### Matching a target effective electron mass within crystals that contain niobium

Problem: from 11 crystals that contain niobium, find a crystal with an effective electron mass of 1.965 mₑ (tolerance 0.070 mₑ). The effective electron mass is computed with PBE in GPAW 26.7.0 for one candidate at a time.

Earlier calculations give the following values of minimum direct gap for the candidates.

```
candidate	minimum direct gap (eV)
NbGaC2 (P6_3mc)	1.0
NbAg3S4 (P-43m)	1.9
LaNbPb2O6 (Amm2)	2.9
Cs3NbO8 (I-42m)	3.0
Y2TaNbO8 (Immm)	2.4
TaNbO5 (P2/m)	2.7
Rb3NbO8 (I-42m)	3.0
NbBiO4 (Cmmm)	1.4
YNbO4 (Cmmm)	2.4
Sc2TaNbO8 (C2)	3.6
Nb2S5 (Pbam)	0.4
```

The choice is guided by a trend seen in earlier results for crystals that contain niobium: where the minimum direct gap is larger, the effective electron mass is mostly larger.

The first candidate is Y2TaNbO8. Its effective electron mass comes out as 1.057 mₑ.

The result is below the target. The next candidate should have a larger minimum direct gap, and Sc2TaNbO8 (minimum direct gap 3.6 eV) gives 2.373 mₑ.

The value is too high. Moving to a smaller minimum direct gap, we calculate Cs3NbO8, whose minimum direct gap is 3.0 eV, and obtain 1.949 mₑ.

The search ends here after three runs: this crystal meets the target.